The task: find one of 10 crystals of space group P-3m1 whose Young's modulus is 116.4 GPa, within 10.0 GPa. We calculate candidates one by one with PET-OMat-S in UPET.

The table below shows the volume per atom for each candidate, taken from earlier calculations.

```
candidate,volume per atom (Å³)
Zr2MoN3,11.425
MnFe3Co2,11.223
ZrHf2CN2,12.126
V3MoC2,11.361
Ti3Fe6Sn2C,12.668
FeNiTe2,17.776
LuScAl2O6,11.017
AlWN2,9.376
YTi2Si2,20.860
NiWP2,13.652
```

Earlier results for crystals of space group P-3m1 show that those with a larger volume per atom mostly have a lower Young's modulus. We use this to guide the choice.

1. First we calculate MnFe3Co2. We get 237.3 GPa.
2. We need a lower value, so we move to a larger volume per atom. Ti3Fe6Sn2C has 12.668 Å³ and gives 177.5 GPa.
3. A straight line through the last two results puts the target at a volume per atom of about 14.144 Å³. NiWP2 comes nearest among those left, with 13.652 Å³. It gives 246.2 GPa.
4. Against expectation, NiWP2 takes us further from the target. Other factors besides the volume per atom matter. We keep searching. We need a lower value, so we move to a larger volume per atom. FeNiTe2 has 17.776 Å³ and gives 117.7 GPa.

FeNiTe2 gives 117.7 GPa, which meets the target of 116.4 GPa. We stop after four runs.